In this example we want to find the biaxial strain in the (001) plane at which the volume per atom of BPO4 (I-4) comes to 10.47 Å³, within 0.02 Å³. We answer this with calculations using PBE+D3(BJ) in GPAW. Only -3, -2, -1 and 0 % are available as settings for the runs, and any answer must be chosen from among them.

We begin with a first run at 0 %, which gives 10.62 Å³. Because the current value is too high, we need to push it the other way. Here a basic physical fact helps: stretching a crystal usually gives it more volume. Following it, we choose -2 % and obtain 10.33 Å³. From a linear estimate based on the latest two runs, the target should be reached at about -1.0 %. We choose -1 % as the nearest setting and obtain 10.47 Å³. The result lies within the tolerance, which means the search is finished. Reaching 10.47 Å³ took three runs.